The estimated Vickers hardness of 12 crystals that contain aluminium is calculated one candidate after another with GFN1-xTB in tblite, until one is within 0.07 GPa of 5.31 GPa.

For each candidate, the bulk modulus is already known from earlier calculations and is shown in the table.

| candidate | bulk modulus (GPa) |
|---|---|
| Al4AsP3 (Cm) | 70 |
| Al2Ga3InP6 (C2) | 71 |
| Al5As2P3 (C2) | 69 |
| Al4GaAs4P (I-4) | 66 |
| AlGa3SbP3 (P3m1) | 68 |
| AlGa2As3 (C222_1) | 59 |
| Al4AsP2N (Pm) | 71 |
| Al4SbAsP2 (P-42m) | 61 |
| Al5GaAs3P3 (P31m) | 68 |
| Al8As5P3 (P2) | 69 |
| AlGa3In2P6 (Pm) | 72 |
| Al2Ga5SbAs6 (R3m) | 59 |

Earlier results for crystals that contain aluminium show that those with a higher bulk modulus mostly have a higher estimated Vickers hardness. This was used to guide the choice.

Starting with Al2Ga3InP6, the calculated estimated Vickers hardness is 5.48 GPa. The value exceeds the target. Next is Al4AsP3, whose bulk modulus is lower, at 70 GPa. The result is 5.34 GPa. The result matches the target of 5.31 GPa, so this is the crystal sought. The search took two runs.